**Finding the pressure that gives MgZn2O3 (P6_3mc) the wanted lattice parameter c**

Goal: find the pressure that brings the lattice parameter c of MgZn2O3 (P6_3mc) to 15.510 Å within 0.020 Å, using r2SCAN calculations in VASP. I can run the calculation at 0, 3, 6 and 12 GPa and at no other setting.

My first setting was 6 GPa, which gives 15.242 Å. The value so far is too low. Since pressure usually shortens the lattice parameters, I moved to 3 GPa, which gave 15.366 Å. A linear estimate from the last two points puts the target near -0.5 GPa. I ran the closest setting, 0 GPa, and got 15.512 Å. This value is acceptable, and I stopped the search.